The question was which of 9 crystals that contain gallium has a band gap of 3.03 eV, within 0.10 eV. I calculated the band gap one candidate at a time with HSE06 in VASP 6.6.1. Before these calculations, I relaxed the structures with PBEsol. The mean atomic mass was already known for every candidate, as listed below.

| candidate | structure | mean atomic mass (u) |
|---|---|---|
| GaN | zinc blende | 41.9 |
| CaLiGaAs2 | P3m1 | 53.3 |
| Al3GaTe4 | I-42m | 82.6 |
| Al2Ga2Sb3P | P3m1 | 73.7 |
| GaAl3N4 | Pm-3m | 25.8 |
| GaInCu2O4 | P2/m | 47.0 |
| Ga2InSbAs2 | I-4m2 | 87.6 |
| Ga2SbP | I-42d | 73.0 |
| SrLi3GaTe4 | P-43m | 76.5 |

To choose, I relied on what earlier results show for crystals that contain gallium: where the mean atomic mass is higher, the band gap is mostly smaller.

I started with GaAl3N4, which gave 3.30 eV.

With the result too high, GaN came next because of its higher mean atomic mass (41.9 u). It gave 3.05 eV.

Since this is within the tolerance, this crystal is the answer, found after two runs.